A wanted effective hole mass for Si2GeO6 (C2), reached by changing the biaxial strain in the (001) plane

Goal: the biaxial strain in the (001) plane at which the effective hole mass of Si2GeO6 (C2) reaches 3.168 mₑ, within 0.005 mₑ. Calculations use PBE in CP2K 2026.2. The available settings are 0, +1, +2 and +3 %. No others can be run.

Starting point: 0 %. Result: 3.275 mₑ. An extreme setting was used for the first run. The value it gave was too high. The search can only move one way from there. +2 % came next. It gave 3.181 mₑ. Not far enough yet. Going on to +3 % gives 3.169 mₑ. The value is within the tolerance. The target was 3.168 mₑ. Runs made: three runs.